## Solving for the share of Ag replaced by Cd at which Ag2Pt3 (C2/m) reaches a target distance to the site's neighbours

The share of Ag replaced by Cd is varied for Ag2Pt3 (C2/m). The aim is a distance to the site's neighbours of 2.8523 Å, with a tolerance of 0.0002 Å. UPET computes each run with PET-MAD-S 1.6. Only the following settings can be computed: 0, 8.33, 12.5 and 25 %.

First run: at 12.5 %, the value is 2.8529 Å.

Too high. A single run cannot show the direction. The next run is at 0 %. It yields 2.8438 Å.

The results at 0 % and 12.5 % bracket the target. We try 8.33 %, which lies in between. The value is 2.8523 Å.

That lies within the tolerance. The search took three runs.